## Finding a crystal with a wanted minimum direct gap among films that contain nitrogen

Which of these 12 films that contain nitrogen reaches a minimum direct gap of 0.62 eV, to within 0.06 eV? To find out, we run r2SCAN calculations in the unnamed code, one crystal after another. For reference, the candidates and their mean nearest-neighbour distances from earlier calculations are:

```
candidate	crystal structure	film	mean nearest-neighbour distance (Å)
GaIn5N6(10-10)	P31m	10.4 Å	2.046
Al2In2P3N(11-20)	P3m1	9.6 Å	2.264
Sc4InN5(110)	I4/mmm	4.5 Å	2.146
Ba3ZnN2O(110)	P4/mmm	14.4 Å	2.269
GaN(110)	zinc blende	4.9 Å	1.871
In2PN(11-20)	P3m1	9.7 Å	2.225
Y2ScGaN4(010)	Cm	6.5 Å	2.014
Al2In2PN3(010)	Cm	8.8 Å	1.976
YSc3InN5(110)	I4mm	9.2 Å	2.217
YSc3Ga2In3N9(010)	–	7 Å, Ga at the surface	2.181
Li5NCl2(11-20)	R-3m	9.0 Å	2.118
MgZn2N2(10-11)	P-3m1	10.2 Å	2.048
```

For films that contain nitrogen, earlier calculations suggest that as mean nearest-neighbour distance rises, minimum direct gap tends to fall. The choice of the next candidate follows this trend. Our first calculation is for YSc3InN5(110), with a result of 1.09 eV. The result is above the target. Next is Al2In2P3N(11-20), whose mean nearest-neighbour distance is larger at 2.264 Å, and it comes out at 1.12 eV. For Al2In2P3N(11-20), the value went the wrong way despite the rule of thumb. The mean nearest-neighbour distance does not tell the whole story. We need to come down, so we try Ba3ZnN2O(110), whose mean nearest-neighbour distance of 2.269 Å is larger. The calculation gives 0.62 eV. The result lies within the tolerance, which makes this crystal the answer.